**MnCo2Si (Heusler): setting the strain normal to the plane by varying the biaxial strain in the (111) plane**

For MnCo2Si (Heusler), the biaxial strain in the (111) plane is sought at which the strain normal to the plane comes to -0.51 % (within 0.10 %). Calculations with r2SCAN in the unnamed code were used for this. Only a fixed set of settings can be used for the runs, namely -2, -1, +1 and +2 %.

The initial run was done at -2 % and yields 1.20 %.
The value so far is too high. Since a crystal that is stretched in a plane usually gets thinner across it, the next run uses -1 %, which gives 0.57 %.
From a straight line through the two most recent results, the target should be met near +0.7 %. The run was made at +1 %, the nearest possible setting, giving -0.52 %.
That lies within the tolerance, and no further runs were needed.